## Which biaxial strain in the (100) plane gives Zn2Hg4Te3Se3 (Pm) the required mean nearest-neighbour distance

The task is to find the biaxial strain in the (100) plane at which the mean nearest-neighbour distance of Zn2Hg4Te3Se3 (Pm) reaches 2.615 Å, within 0.001 Å. PBEsol calculations in VASP provide the answer. The available runs cover 0, +1, +2 and +3 % and no settings in between.

A first calculation at +3 % returns 2.630 Å. The current result is too high, and stretching a crystal usually moves its atoms apart. The search therefore tries +1 % next and obtains 2.615 Å. The run at +1 % returns 2.615 Å, which meets the target of 2.615 Å. We stop after two runs.